**Locating a prescribed Fermi velocity within crystals of space group R3m that contain selenium**

Among 8 crystals of space group R3m that contain selenium, the search looks for a Fermi velocity of 2.249 ×10⁵ m/s, allowing 0.080 ×10⁵ m/s. Each candidate is calculated separately with LDA (VWN) in FLEUR. Structural relaxation was done in advance, with PBE+D3(BJ).

Known beforehand for all candidates is the mean atomic mass, given here:

```
candidate	mean atomic mass (u)
TiSeS	52.97
NbSe2	83.62
NbSeS	67.98
ZrSeS	67.42
AuSbSeS	107.44
AuBiSeS	129.25
ZrTeSe	99.27
SnSeS	76.58
```

Earlier results for crystals of space group R3m that contain selenium show that those with a higher mean atomic mass mostly have a higher Fermi velocity. This guides the choice of candidates.

The calculation for SnSeS comes first and yields 5.910 ×10⁵ m/s.

This is too high, so the next candidate has a lower mean atomic mass: TiSeS, with 52.97 u. It gives 2.091 ×10⁵ m/s.

Too low. A crystal with a higher mean atomic mass is chosen, ZrSeS (67.42 u), and gives 1.853 ×10⁵ m/s.

Contrary to the rule of thumb, ZrSeS lies further from the target. Factors other than the mean atomic mass play a part. The search goes on. Since the value is below the target, the search moves to a higher mean atomic mass. NbSeS, at 67.98 u, yields 2.325 ×10⁵ m/s.

The crystal meets the criterion, so no further candidate is needed. Total: four runs.